Setting the minimum direct gap of GeSnO4 (P2_1/c) by biaxial strain in the (100) plane

At what biaxial strain in the (100) plane does the minimum direct gap of GeSnO4 (P2_1/c) reach 0.63 eV, within 0.01 eV? Calculations with PBE in VASP answer this. The available settings are -1.5, -0.75, 0, +0.75 and +1.5 %. No others can be computed.

The first run, at 0 %, gives 0.73 eV. The value is too high. One run cannot tell the direction. We try +1.5 % next and get 0.63 eV. This is within the tolerance. The search ends.